Among 12 crystals that contain tin, which one reaches a maximum zone-centre phonon frequency without LO shift of 666.26 cm⁻¹, within 30.00 cm⁻¹? Calculations with SevenNet-0 in SevenNet 0.13.0 go through them one at a time.

Here is the volume per atom for each candidate, taken from earlier calculations.

| candidate | volume per atom (Å³) |
|---|---|
| LaTaSn2O6 (Pmm2) | 17.56 |
| Si3Ge3Sn4 (R3m) | 27.24 |
| HfSn3S8 (P-4m2) | 23.27 |
| Si7SnC8 (Pm) | 11.23 |
| SrCa6Sn (P4/mmm) | 38.26 |
| SnO2 (P4_2/mnm) | 12.60 |
| GeSn6C5 (P3m1) | 18.07 |
| Si3Sn (Pmn2_1) | 23.74 |
| LaNbSn2O6 (R-3) | 15.95 |
| CdSnSe2 (P4/mmm) | 25.61 |
| WGe2SnO8 (P2/m) | 11.11 |
| Ge3Sn (P-4m2) | 26.84 |

For crystals that contain tin, earlier data suggest the volume per atom and the maximum zone-centre phonon frequency without LO shift mostly move in opposite directions: a larger volume per atom usually means a lower maximum zone-centre phonon frequency without LO shift. This steers the search. For the first candidate, Si3Sn, the calculated maximum zone-centre phonon frequency without LO shift is 423.00 cm⁻¹. The result is below the target. Moving to a smaller volume per atom, we try LaNbSn2O6 (15.95 Å³), which gives 663.05 cm⁻¹. With 663.05 cm⁻¹, the crystal LaNbSn2O6 meets the target. That took two runs in total.